The aim is to find which of 11 crystals of four elements has a minimum direct gap of 2.1 eV, within 0.1 eV. The minimum direct gap is calculated for one candidate at a time, with PBE in GPAW.

Earlier calculations give the formation energy of every candidate. These values are collected in the table below.

```
candidate,structure,formation energy (eV/atom)
Al2Ag2TeSe3,C2,-0.544
Cs2CaZnBr6,Fm-3m,-1.681
MgGe2TeO6,Fm-3m,-1.124
Sc2BeP2S,P-6m2,-0.953
SrPb2TeO6,Fm-3m,-1.421
Rb2Sn2I3Cl3,Pmmm,-1.205
Ge2Sn4Te5Se,P3m1,-0.230
Ca2NbAlO6,P4/mmm,-2.907
Tl6SbPO6,Cm,-0.945
Sr2ZrSi2O8,P4bm,-2.982
Mg5Cd5Se8S2,Cm,-0.956
```

Among crystals of four elements, a higher formation energy mostly goes with a smaller minimum direct gap, as earlier results show. The search uses this to choose the next candidate.

1. The first candidate, Sr2ZrSi2O8, gives 4.0 eV.
2. Since the result lies above the target, a crystal with a higher formation energy is taken next: SrPb2TeO6, at -1.421 eV/atom, which gives 2.1 eV.

This crystal is therefore the one that was sought.